### Searching crystals of space group P3m1 for a chosen maximum zone-centre phonon frequency without LO shift

We are looking for a crystal with a maximum zone-centre phonon frequency without LO shift of 778 cm⁻¹, within 10 cm⁻¹, among 8 crystals of space group P3m1. The maximum zone-centre phonon frequency without LO shift of each candidate is calculated with PET-OMAD-S in UPET, one by one. The mean nearest-neighbour distance of every candidate is known from previous calculations. Here they are:

\begin{tabular}{lr}
\hline
candidate & mean nearest-neighbour distance (Å) \\
\hline
TaNb4CN4 & 2.21 \\
GaInSb2N4 & 2.08 \\
BeCdNCl & 1.88 \\
WSiN2 & 1.82 \\
Si3Ge & 2.37 \\
Hf2NbC2N & 2.24 \\
Al3Ga3Sb5N & 2.46 \\
NbSi7Ge4C4 & 2.07 \\
\hline
\end{tabular}

Among crystals of space group P3m1, a larger mean nearest-neighbour distance has mostly gone together with a lower maximum zone-centre phonon frequency without LO shift in earlier results. That helps decide which candidate to try.

The first candidate is GaInSb2N4, with a maximum zone-centre phonon frequency without LO shift of 631 cm⁻¹.

Since the value falls short, we look for a smaller mean nearest-neighbour distance and choose BeCdNCl, with 1.88 Å. Its result is 1106 cm⁻¹.

The last two results, joined by a straight line, reach the target at a mean nearest-neighbour distance of about 2.02 Å. Among the remaining crystals, NbSi7Ge4C4 is nearest with 2.07 Å, giving 836 cm⁻¹.

After three runs, the search comes up empty. Going by the results so far and the rule that guided the search, the crystal we want should have a mean nearest-neighbour distance between 2.07 Å and 2.08 Å, yet none of the remaining candidates falls in that window. The closest result was that of NbSi7Ge4C4, at 836 cm⁻¹.